We seek the strain along [010] under uniaxial stress that brings the transverse strain of Ba2CuO3 (Immm) to 0.3 %, within 0.1 %, using PBEsol calculations in SIESTA. Given: calculations can be carried out at -2.4, -1.2, +1.2 and +2.4 % and at no intermediate or further setting.

At +2.4 %, the first run gives -0.6 %.

Result so far: too low. Known relation: a crystal that is stretched in one direction usually shrinks across it. Next setting accordingly: -1.2 %. Value: 0.3 %. The target is 0.3 %, and this result is within the tolerance. Total: two runs.